Search over biaxial strain in the (010) plane for a chosen volume per atom of Y6TaNbO14 (C2/m)

For Y6TaNbO14 (C2/m), the biaxial strain in the (010) plane is varied until the volume per atom reaches 13.51 Å³ within 0.02 Å³. Each run is a PBE calculation in VASP 6.6.1. The data set covers -1.5, -0.75, 0, +0.75 and +1.5 % and no intermediate settings.

First, at 0 %: 13.39 Å³. It is known that stretching a crystal usually gives it more volume. With the current value too low, the next setting is +1.5 %, and it gives 13.63 Å³. A linear estimate from the previous two runs gives about +0.75 %. Next comes +0.75 %, the nearest available setting, with 13.51 Å³. That result is close enough to 13.51 Å³, and the search stops after three runs.